The search seeks, among 12 films that contain oxygen, one with an ionisation energy of 9.53 eV to within 0.20 eV, calculating each candidate in turn with HISS+SOC in the unnamed code. Before these calculations, the structures were relaxed with HSE06. Earlier calculations provide the band gap for every candidate, as shown below.

| candidate | crystal structure | film | band gap (eV) |
|---|---|---|---|
| Ba4P2O(110) | Cmce | 13.0 Å | 1.51 |
| Ca2PtO4(100) | Pbam | 8.6 Å | 2.03 |
| Bi2SeO6(110) | Ccce | 10.7 Å | 4.20 |
| InBiO3(11-20) | R3c | 8.8 Å | 4.02 |
| HfO2(010) | Pnma | 8.2 Å | 6.29 |
| BiVO4(100) | I4_1/amd | 7.3 Å | 4.65 |
| CdSnO3(11-20) | R3c | 5.5 Å | 3.23 |
| CaSnO3(10-11) | R-3 | 4.5 Å | 4.68 |
| ScZrTaO6(100) | P4_2nm | 4.8 Å | 6.32 |
| Ba3Lu2O6(101) | I4/mmm | 8.4 Å | 4.40 |
| TaGaO4(010) | P2/c | 11.2 Å | 5.72 |
| NbGaO4(001) | P2/c | 4.9 Å | 5.10 |

In earlier results for films that contain oxygen, those with a larger band gap mostly showed a higher ionisation energy. Candidates are chosen with this in mind.

Ba3Lu2O6(101) is taken first and gives 5.45 eV. To raise the result, ScZrTaO6(100), with a larger band gap of 6.32 eV, is calculated next: 9.52 eV. It is thus the crystal sought, found after two runs.